## The biaxial strain in the (100) plane required for a chosen density in W4Se3S5 (Cm)

The problem is to find the biaxial strain in the (100) plane at which the density of W4Se3S5 (Cm) reaches 8.157 g/cm³, within 0.020 g/cm³. Calculations with PBE+D3(BJ) in VASP are used to answer it. Only the settings 0, +1, +2 and +3 % may be used for runs. Intermediate values are not accessible.

Starting at 0 %, we obtain 8.565 g/cm³. Because stretching a crystal usually lowers its density, a result that is too high tells us on which side of the current setting to look. The next run uses +2 % and yields 8.289 g/cm³. From a linear estimate based on the last two runs, the target should be reached at about +3.0 %. The run at +3 %, the nearest possible setting, gives 8.156 g/cm³. The result is within the tolerance, so the target of 8.157 g/cm³ is met and no further runs are needed.